## The mean nearest-neighbour distance of Bi3SbTe6 (single layer) as a function of share of Te replaced by Se, and where it meets the target

For Bi3SbTe6 (single layer), we look for the share of Te replaced by Se that brings the mean nearest-neighbour distance to 2.9147 Å, allowing a tolerance of 0.0090 Å. Each run is a calculation with LDA in CP2K. The calculations are limited to a fixed set of settings, namely 0, 33.3, 50, 83.3 and 100 %, and no values in between are available.

At 83.3 %, the starting point, the result is 2.8509 Å. The result lies below the target, and one run alone does not tell us the direction. At 50 % we get 2.8919 Å. The straight line through the two most recent results crosses the target close to 31 %. So we run at 33.3 %, the nearest setting, and get 2.9155 Å. This result is within the tolerance, so the search is finished.